Question: which biaxial strain in the (001) plane brings the volume per atom of NaAg3I4 (P-43m) to 35.84 Å³, within 0.02 Å³? We use PBEsol calculations in GPAW 26.7.0 to find out. You can run the calculation at -1.5, -0.75, 0, +0.75 and +1.5 %, but at no other setting.

We start at 0 %. The result is 35.95 Å³. The value so far is too high. Since stretching a crystal usually gives it more volume, we move to −0.75 %. It gives 35.85 Å³. We are close enough to 35.84 Å³ now, so we stop. In total we made two runs.